**Finding the pressure that gives CsCl (CsCl type) the maximum zone-centre phonon frequency without LO shift we want**

We want the pressure at which the maximum zone-centre phonon frequency without LO shift of CsCl (CsCl type) reaches 113 cm⁻¹, within 1 cm⁻¹, and we find it with PBEsol calculations in Quantum ESPRESSO. The runs are limited to 0, 0.5, 1, 1.5 and 2 GPa, and nothing in between.

At 0 GPa, our first calculation gives 93 cm⁻¹. Starting at an end of the range, we get a value that is too low. That leaves one direction to search in. 1 GPa comes next and gives 108 cm⁻¹. The linear estimate from the last two runs puts the target at about 1.33 GPa. So we go to 1.5 GPa, the nearest setting we have, which gives 114 cm⁻¹. Close enough: the result sits within the tolerance, so the search ends here.